Our target is a volume per atom of 9.65 Å³ for Mg2SiO4 (spinel), within 0.01 Å³, and the setting to vary is the strain along [110] under uniaxial stress. Each run is a rigid-ion Morse calculation in LAMMPS 22 Jul 2025. The calculations can only be run at a fixed set of settings, however: -2.4, -1.6, -0.8 and 0 %.

The opening run is made at -1.6 % and returns 9.61 Å³. At this point the value is too low. It is well established that stretching a crystal usually gives it more volume, so 0 % is the sensible next step. It gives 9.68 Å³.

If the last two results are joined by a straight line, the target lies at about -0.69 %. The nearest setting available, -0.8 %, gives 9.64 Å³. That lies within the tolerance, and no further runs are needed.